For ZnTe (zinc blende), the share of Te replaced by O giving a bulk modulus of 105.67 GPa, with a tolerance of 5.00 GPa, was searched for. The calculations were carried out at the PET-OMAD-S level using UPET. For this search, computations are limited to the settings 0, 25, 75 and 100 %.

The search was started at 25 %. The result was 62.42 GPa. The first value lies below the target. To establish which way to proceed, a second run was carried out at 100 %. The result was 142.98 GPa. A linear estimate from the two most recent runs gives about 65 %. Since 75 % is the nearest available setting, it was used. The result was 103.24 GPa. This lies within the tolerance, and the search is ended.